**Finding the strain along [001] under uniaxial stress that sets the uniaxial stress of Si8GeC7 (Pm)**

This search looks for the strain along [001] under uniaxial stress at which the uniaxial stress of Si8GeC7 (Pm) comes to −5.72 GPa, within 1.00 GPa. Each run uses r2SCAN in VASP 6.6.1. Only the values -2.4, -1.2, +1.2 and +2.4 % can be sampled in the calculations.

A first run at +1.2 % yields 4.87 GPa.

The value is too high at this point. We moved to −1.2 %, since more stretching needs more tensile stress. The new value is −5.25 GPa. This value is close enough to the target. The search is complete after two runs.